**Finding the share of La replaced by Y at which LaS (rock salt) reached a chosen lattice parameter a**

Our goal was a lattice parameter a of 5.741 Å, within 0.020 Å, for LaS (rock salt). The question was which share of La replaced by Y gave this, and we found out by calculation with PBEsol in VASP. We could only run calculations at 0, 25, 50, 75 and 100 %, so we limited the search to these settings.

We began with a run at 50 %, which gave 5.647 Å. We were below the target and did not yet know the direction, so we tested 25 %. The result was 5.729 Å. Since this was close enough to the target of 5.741 Å, no further runs were needed.